**Screening crystals that contain zinc by band gap**

Which of these 11 crystals that contain zinc has a band gap of 4.012 eV, give or take 0.100 eV? We work through them one by one with r2SCAN runs in GPAW 26.7.0.

From earlier calculations we already know the mean nearest-neighbour distance for every candidate. Here they are:

\begin{tabular}{lr}
\hline
candidate & mean nearest-neighbour distance (Å) \\
\hline
ZnAl (Fd-3m) & 2.7403 \\
ZnCdSe2 (R3m) & 2.4992 \\
ZnCd3Se2S2 (P3m1) & 2.5130 \\
ZnO (wurtzite) & 1.9684 \\
ZnCdTe2 (P-4m2) & 2.6999 \\
Zn3AsP (Cmme) & 2.4593 \\
LiZn2Pt (Heusler) & 2.6178 \\
CaZn6CdS8 (P-42m) & 2.3816 \\
ZnCu (Fd-3m) & 2.5370 \\
MgZnPI (P3m1) & 2.4491 \\
ZnSiN2 (Pna2\_1) & 1.8143 \\
\hline
\end{tabular}

Among crystals that contain zinc, a larger mean nearest-neighbour distance mostly goes with a smaller band gap in earlier results. We use that to guide the choice. Starting with MgZnPI: 1.294 eV. That falls short. Trying a smaller mean nearest-neighbour distance with ZnSiN2 (1.8143 Å) gives 3.957 eV. That settles it: this is the crystal we were looking for.